## Screening crystals that contain palladium for a target bulk modulus

I ask which of 10 crystals that contain palladium has a bulk modulus of 116.53 GPa, within 5.00 GPa, and calculate the bulk modulus for one candidate at a time with PBEsol in VASP. I list the volume per atom of each candidate as found in earlier calculations.

```
candidate  structure  volume per atom (Å³)
NiPdSi2         Pmmn                12.718
LiIn2Pd      Heusler                17.264
PdO         P4_2/mmc                12.286
PdAsSe         P2_13                18.731
PdIrSi2       P4/mmm                13.485
LiSc3Pd4       Im-3m                16.502
Cu3Pd3Sn2      P-6m2                14.903
LaPd            Cmcm                24.528
Ta3Pd2        I4/mmm                16.391
Ag3Pd3Sn2       Pmm2                16.716
```

I choose candidates with the help of earlier results for crystals that contain palladium: in these, the volume per atom and the bulk modulus mostly move in opposite directions, so a larger volume per atom points to a lower bulk modulus. A first calculation, for Ag3Pd3Sn2, gives a bulk modulus of 136.68 GPa. That is too high, so I turn to a crystal with a larger volume per atom: PdAsSe, whose volume per atom is 18.731 Å³. It gives 114.94 GPa. This crystal meets the target of 116.53 GPa, so the search ends here.